The density of AlPO4 (P3_221) is to reach 3.411 g/cm³ within 0.050 g/cm³. The pressure needed is found by calculations with PBE in GPAW. Calculations can be run at 0, 5, 10, 15 and 20 GPa and at no other settings.

At 0 GPa: 2.453 g/cm³. 5 GPa comes next, because the value is too low and pressure raises the density. It yields 2.787 g/cm³.

A straight line through the last two results points to about 14.3 GPa. The nearest setting, 15 GPa, gives 3.231 g/cm³. By a straight line through the last two runs, the target lies at about 19.1 GPa. Run at 20 GPa, the nearest available: 3.407 g/cm³. The search is complete after four runs, as this result lies within tolerance.